To establish the pressure that gives MgZn3O4 (Pmm2) a volume per atom of 11.106 Å³, within 0.060 Å³, a series of PBEsol calculations is run in VASP. Calculations are available only at 0, 5, 10 and 20 GPa.

Starting at 0 GPa, the calculation gives 11.844 Å³.
So far the result is too high. It is known that pressure lowers the volume per atom. The search therefore moves to 10 GPa, and the result there is 11.123 Å³.
This is within the tolerance of the target, and the search ends here.